For ZnCd6Te6S (Cm), the biaxial strain in the (100) plane that gives a volume per atom of 32.100 Å³ within 0.030 Å³ is determined with PBEsol, using VASP. Only the settings -0.5, 0, +0.5 and +1 % are available for runs.

A first run is made at 0 % and gives 31.738 Å³. The value obtained so far is too low. Since stretching a crystal usually gives it more volume, +1 % was run next, and 32.103 Å³ was obtained.

The result is close enough to 32.100 Å³, so the search is ended. In total, two runs were made. For exactly 32.100 Å³, interpolation between the runs indicates a setting of about +0.992 %.